# A target elastic constant C12 among crystals that contain vanadium

The aim is an elastic constant C12 of 135 GPa, within 4 GPa, among 9 crystals that contain vanadium. Each candidate gets its own PET-OMat-S calculation in UPET 0.3.1. Earlier calculations already give the volume per atom of every candidate, listed below.

| candidate | structure | volume per atom (Å³) |
|---|---|---|
| VAuTe2 | P-3m1 | 23.673 |
| La2VAlO6 | P4/mmm | 11.756 |
| NaLaVO4 | I4mm | 13.090 |
| TaNbVC3 | P3m1 | 10.590 |
| TiVSi | R3m | 15.727 |
| V2Ni | antifluorite | 14.514 |
| Hf2Nb2VN5 | I4/mmm | 10.958 |
| VMn2 | CdI2 type | 11.686 |
| VGaSb | P3_112 | 17.232 |

Guiding the choice: in earlier results for crystals that contain vanadium, those with a larger volume per atom mostly had a lower elastic constant C12.

A first calculation on Hf2Nb2VN5 returns 244 GPa. The result lies above the target, so the search moves to a larger volume per atom. VGaSb, at 17.232 Å³, gives 63 GPa. The two most recent results, joined by a straight line, point to a volume per atom of roughly 14.736 Å³. V2Ni, with 14.514 Å³, is the nearest remaining candidate, and its calculation gave 136 GPa. Found it. This crystal meets the tolerance after three runs.